This entry tracks a search for the pressure that brings the minimum direct gap of Cs3AuTe (P6_3/mmc) to 0.3 eV, within 0.1 eV, using PBE calculations in CP2K 2026.2. The crystal structures were relaxed beforehand with PBEsol, a different method from the one used for the values here. Bear in mind that we can only look at 0, 1, 2 and 4 GPa, since those are the settings for which runs can be done here.

At 0 GPa, the starting point, the result is 2.0 eV. The first run sat at one end of the available settings and its value came out too high. That leaves only the settings on one side, so the next run uses 2 GPa, which gives 1.4 eV. The change went the right way but too little. Pushing on to 4 GPa gives 0.3 eV. That is close enough to the target of 0.3 eV, and the search ends.